Our aim was to identify, among 10 crystals that contain tantalum, a crystal with a formation energy of -2.60 eV/atom to within 0.03 eV/atom. Each candidate's formation energy was calculated in turn with r2SCAN in GPAW. The following table lists the candidates together with their mean atomic mass, known in advance.

```
candidate              mean atomic mass (u)
TaNb (CsCl type)                      136.9
TiTa2NbC4 (P2/m)                       68.8
Hf6TaNbC8 (C2/m)                       90.1
TaNbC2 (P2/m)                          74.5
K6TaNbSe8 (R3)                         71.3
Ta2WMo3C3N3 (P31m)                     76.0
Ta2MoN3 (P3)                           83.3
HfTa2MoC4 (Pmm2)                       85.5
TaCr2WP4 (Amm2)                        74.1
Ba2LaTaCu2O8 (P4/mmm)                  60.7
```

For crystals that contain tantalum, previous results indicate that the formation energy tends to be higher where the mean atomic mass is higher, and the choice of the next candidate followed this trend.

We began with Ta2MoN3 and obtained a formation energy of -1.01 eV/atom. This is too high, so we turned next to a crystal with a lower mean atomic mass, namely TiTa2NbC4, whose mean atomic mass is 68.8 u. It gave -0.84 eV/atom. Contrary to the trend we had relied on, TiTa2NbC4 moved the result away from the target, which tells us that more than the mean atomic mass is at work. We went on with the search. With the value above the target, we moved to Ba2LaTaCu2O8, whose mean atomic mass of 60.7 u is lower, and found -2.62 eV/atom. The search therefore stopped with this crystal as the one being looked for.